Goal: among 10 films with (11-20) faces, find one with an ionisation energy of 5.140 eV within 0.050 eV. The ionisation energy is computed with HSEsol in VASP for one candidate after another. I did not relax the structures in this step. They had been relaxed with LDA beforehand.

The candidates and their band gaps, taken from earlier calculations, are listed below.

\begin{tabular}{lrrr}
\hline
candidate & crystal structure & film & band gap (eV) \\
\hline
ScAlCu2O4(11-20) & P-3m1 & 7.5 Å & 3.023 \\
Al2InSb3(11-20) & P3m1 & 8.8 Å & 1.272 \\
BP(11-20) & wurtzite & 6.3 Å & 2.109 \\
NaNbSeS(11-20) & P-6m2 & 8.5 Å & 0.467 \\
ScAlN2(11-20) & R3m & 9.7 Å & 3.098 \\
Hg2TeSe(11-20) & P3m1 & 4.4 Å & 2.266 \\
MgSnSeS(11-20) & R3m & 7.8 Å & 1.899 \\
TlBiTeSe(11-20) & R3m & 8.7 Å & 1.224 \\
Na2YTlF8(11-20) & – & 8 Å, Tl at the surface & 5.417 \\
AlIn2Sb3(11-20) & P3m1 & 9.0 Å & 1.262 \\
\hline
\end{tabular}

Among films with (11-20) faces, a larger band gap has mostly gone with a higher ionisation energy in earlier results, so I chose the next candidate on that basis.

The first candidate is Al2InSb3(11-20), with an ionisation energy of 5.249 eV. The value lies above the target, which points to a smaller band gap. The next candidate is TlBiTeSe(11-20), with 1.224 eV, and it yields 4.898 eV. Since the result is below the target, I picked a crystal with a larger band gap: AlIn2Sb3(11-20), at 1.262 eV. It gives 5.132 eV. This crystal meets the criterion, so I stopped after three runs.